## Finding the biaxial strain in the (111) plane at which Na3ClO (Pm-3m) reaches a set maximum zone-centre phonon frequency without LO shift

Problem: at which biaxial strain in the (111) plane does the maximum zone-centre phonon frequency without LO shift of Na3ClO (Pm-3m) reach 398.73 cm⁻¹, within 2.00 cm⁻¹? Calculations with PBEsol in VASP 6.6.1 answer this. Results can be obtained for -2, -1, 0, +1 and +2 %, and for no other settings.

Run one is made at -2 % and gives 433.56 cm⁻¹. At the outermost setting the value was already too high. The remaining settings therefore all lie on one side, and 0 % comes next, giving 409.01 cm⁻¹. The straight line through the last two points meets the target near +0.8 %. Next, then, is +1 %, with 399.56 cm⁻¹. The search therefore ends here, after three runs, with a result close enough to 398.73 cm⁻¹.